### Finding the biaxial strain in the (0001) plane that gives Ge (R-3) a chosen volume per atom

Which biaxial strain in the (0001) plane gives Ge (R-3) a volume per atom of 22.2 Å³? A deviation of up to 0.1 Å³ is accepted. The volume per atom is calculated with PBE in CP2K. Only 0, +1, +2 and +3 % are open to calculation.

Start at 0 %. This gives 21.9 Å³. The value so far is too low. Since stretching a crystal usually gives it more volume, the next setting is +1 %. It gives 22.2 Å³. Close enough to the target of 22.2 Å³. The search ends after two runs.